We determine the biaxial strain in the (010) plane at which the volume per atom of WMo3Te8 (Imm2) reaches 26.08 Å³, within 0.06 Å³, using rev-vdW-DF2 calculations in VASP. Calculations are available only at -1, 0, +1 and +2 %.

We begin at +1 %, which gives 25.75 Å³. The value so far is too low. Since stretching a crystal usually gives it more volume, the next run used +2 %, which gave 26.11 Å³. The target of 26.08 Å³ is thus met within the tolerance, and the search stops here. Exactly 26.08 Å³ would follow at about +1.92 %, by interpolation between the runs.